Target: a band gap of 6.86 eV ± 0.10 eV. Candidates: 10 crystals of space group R-3c that contain oxygen. Method: PBE0, VASP, one candidate per run. No relaxation was performed at this stage. The structures had already been relaxed with PBEsol. Known mean atomic mass of the candidates:

| candidate | mean atomic mass (u) |
|---|---|
| LaAlO3 | 43 |
| Al2O3 | 20 |
| Sc2O3 | 28 |
| YAlO3 | 33 |
| InBO3 | 35 |
| TiHgO3 | 59 |
| TiZnO3 | 32 |
| LaScO3 | 46 |
| ScBO3 | 21 |
| Ga2O3 | 37 |

Among crystals of space group R-3c that contain oxygen, earlier calculations indicate that a higher mean atomic mass usually goes with a smaller band gap, and the search is guided accordingly.

First to be calculated is TiZnO3, with 4.78 eV.

Below target. Next: Al2O3, lower mean atomic mass (20 u). Result: 8.73 eV.

A straight line through the last two results puts the target at a mean atomic mass of about 26 u. Of the remaining candidates, Sc2O3 (28 u) comes nearest, and it gives 6.84 eV.

The crystal sought has thus been found, and the search is complete.